# Finding the strain along [001] under uniaxial stress at which La3Al3N2O6 (Cm) reaches a target volume per atom

Finding the strain along [001] under uniaxial stress at which the volume per atom of La3Al3N2O6 (Cm) is 14.83 Å³, within 0.01 Å³, took several PBEsol calculations in VASP 6.6.1, which I describe below. Runs are possible only at -2.4, -1.2, 0, +1.2 and +2.4 %, so that is the set of settings to choose from.

My starting point was 0 %, and the result there was 14.90 Å³.

Since the value was too high and stretching a crystal usually gives it more volume, the sensible next step was −2.4 %. It gave 14.76 Å³.

A straight line through the last two runs reaches the target at about −1.2 %, and the nearest setting available is −1.2 %, which gave 14.83 Å³.

Since this lies within the tolerance, the search was complete after three runs.